Among 11 crystals that contain carbon, we search for one with a minimum direct gap of 3.63 eV, within 0.10 eV. Candidates are calculated one at a time with RPBE in GPAW 26.7.0. The calculations use structures relaxed with PBE. Each candidate's mean atomic mass is already available, as listed below.

```
candidate        mean atomic mass (u)
ZrSiC2 (P6_3mc)                    36
SiCO4 (C222_1)                     17
VGaC2 (P3m1)                       36
Si5GeSnC5 (R3)                     33
SnC3O8 (P3m1)                      24
SiPbC2 (R3m)                       65
HfSiC2 (P6_3mc)                    58
NaC (I4_1/acd)                     18
HfC (P6_3mc)                       95
ZrSi5C6 (P3m1)                     25
TiSiC2 (P6_3mc)                    25
```

Earlier results for crystals that contain carbon show that those with a higher mean atomic mass mostly have a smaller minimum direct gap, which guides the choice.

1. The first candidate is VGaC2, with a minimum direct gap of 1.23 eV.
2. The value is below the target. A candidate with a lower mean atomic mass, SiCO4 at 17 u, gives 6.64 eV.
3. Since the value exceeds the target, Si5GeSnC5 follows, with a higher mean atomic mass (33 u) and a result of 2.21 eV.
4. The result is too low. Next is NaC, whose mean atomic mass is lower (18 u), giving 3.68 eV.

The result meets the target of 3.63 eV within tolerance, and the search ends with this crystal after four runs.